The aim is to find which of 11 crystals of four elements has a Young's modulus of 238 GPa to within 8 GPa. Candidates are taken one at a time and calculated with MACE-MPA-0 in MACE. We start from results that are already available. Earlier calculations give the following values of volume per atom for the candidates.

| candidate | volume per atom (Å³) |
|---|---|
| Zn2Al3GaO8 (R-3m) | 10.034 |
| CoPdSiGe (P4mm) | 13.526 |
| HfTiSi6O16 (C2) | 16.958 |
| Mg2Ge2Sb3P (C2) | 29.034 |
| AlNiRuMo (P4mm) | 13.517 |
| LiCrAsI (P3m1) | 22.425 |
| Cu2Ag2SO (Cmm2) | 19.371 |
| Ca2PtRhO6 (C2/m) | 11.664 |
| Mg3Hg3Se4S2 (Cm) | 27.761 |
| MnCoIrSi (F-43m) | 12.496 |
| Mg2Zn2CdSe5 (Imm2) | 26.312 |

In crystals of four elements, as earlier results show, the Young's modulus mostly decreases as the volume per atom becomes larger. This served as our guide in the search. The search begins with Mg2Zn2CdSe5. Its Young's modulus is 50 GPa. The last result falls short, so we go to Ca2PtRhO6, where the volume per atom is smaller (11.664 Å³). The calculation gives 168 GPa. Too low, so we move to a smaller volume per atom. The candidate Zn2Al3GaO8 has 10.034 Å³ and gives 233 GPa. This is the crystal we were looking for, so the search ends here.